For SiC (zinc blende), I searched for the biaxial strain in the (111) plane that sets its density to 3.117 g/cm³, within 0.010 g/cm³, using EDIP in LAMMPS. The settings available to me were limited to -2, -1, 0, +1 and +2 %.

The first calculation, at 0 %, comes out at 3.208 g/cm³. So far the value was too high. It is well established that stretching a crystal usually lowers its density, so the next setting to try was +1 %, and it gave 3.161 g/cm³. By a straight line through the last two points, the target should lie around +1.9 %. At +2 %, the nearest setting, the result is 3.117 g/cm³. That result lies within the tolerance, so three runs were all it took.